## The Fermi velocity of crystals that contain magnesium: a screening for a specified value

The question is which of 10 crystals that contain magnesium has a Fermi velocity of 7.87 ×10⁵ m/s, within 0.20 ×10⁵ m/s. The Fermi velocity is calculated for one candidate at a time with SCAN in VASP. The geometries were not optimized with the present method. They had been relaxed with PBEsol in advance.

The table below gives the known mean atomic mass of every candidate.

```json
[
  {"candidate": "MgCoO2", "structure": "P4/mmm", "mean atomic mass (u)": 29},
  {"candidate": "MgCo", "structure": "WC type", "mean atomic mass (u)": 42},
  {"candidate": "MgHgTeSe", "structure": "R3m", "mean atomic mass (u)": 108},
  {"candidate": "MgNiAsCl", "structure": "P-6m2", "mean atomic mass (u)": 48},
  {"candidate": "MgSiAs2", "structure": "R-3m", "mean atomic mass (u)": 51},
  {"candidate": "MgSiSb2", "structure": "R-3m", "mean atomic mass (u)": 74},
  {"candidate": "MgCrO2", "structure": "P4/mmm", "mean atomic mass (u)": 27},
  {"candidate": "MgCoAsCl", "structure": "P3m1", "mean atomic mass (u)": 48},
  {"candidate": "MgSiP2", "structure": "R-3m", "mean atomic mass (u)": 29},
  {"candidate": "MgIn2As", "structure": "Cm", "mean atomic mass (u)": 82}
]
```

In earlier results for crystals that contain magnesium, the Fermi velocities and mean atomic masses mostly rise together: a higher mean atomic mass goes with a higher Fermi velocity. The search draws on this. The search starts with MgNiAsCl, for which the calculation gives 2.15 ×10⁵ m/s. Because the result lies below the target, the choice falls on a crystal with a higher mean atomic mass, namely MgIn2As (82 u). The calculated value is 7.94 ×10⁵ m/s. With this result inside the tolerance, the search identifies this crystal as the one sought.